We searched for the pressure that brings the lattice parameter a of Pb (fcc) to 4.96 Å within 0.01 Å, calculating each setting with PBE in GPAW. Calculations are available only at 0, 1, 2 and 4 GPa, so the answer is limited to these settings.

The first run, at 4 GPa, gives 4.90 Å. So far the result is too low. Because pressure usually shortens the lattice parameters, the search continued with 1 GPa and obtained 4.99 Å. The last two runs, joined by a straight line, suggest roughly 2.0 GPa, and the nearest setting we could use, 2 GPa, yields 4.96 Å. This lies within the tolerance around the target of 4.96 Å, so the search ends after three runs.